Our aim was to find a candidate among 13 crystals that contain aluminium with a Young's modulus within 5 GPa of 215 GPa. The calculations were done one crystal at a time in UPET with PET-OMat-S. The table below lists the volume per atom of each candidate, taken from earlier calculations.

| candidate | structure | volume per atom (Å³) |
|---|---|---|
| Al7SbAs3P3 | P1 | 23.1 |
| AlCo3Cu | P2/m | 11.6 |
| Li2VAlO4 | Pmmn | 10.2 |
| Ta6AlPt | P-4m2 | 17.5 |
| Al3NiCuRh | P4mm | 13.0 |
| V3Al3P8 | R3 | 22.1 |
| TiAlCu6 | Pmm2 | 12.6 |
| Cr4AlN3 | P6_3/mmc | 10.0 |
| ScZnAlSnN4 | Pm | 13.2 |
| Zn3Al3AsP2S3 | Cm | 21.0 |
| AlIn4SbAs4 | P1 | 29.5 |
| ScAlAu | P6_3mc | 18.6 |
| Zr6AlSn | Pm-3 | 21.8 |

Earlier results for crystals that contain aluminium show that those with a larger volume per atom mostly have a lower Young's modulus. We used this to guide which candidate to try. We started with V3Al3P8, which gives 35 GPa. Since this is too low, the next candidate should have a smaller volume per atom. We chose Cr4AlN3 (10.0 Å³) and got 216 GPa. Since this is within the tolerance of the target, we can stop here.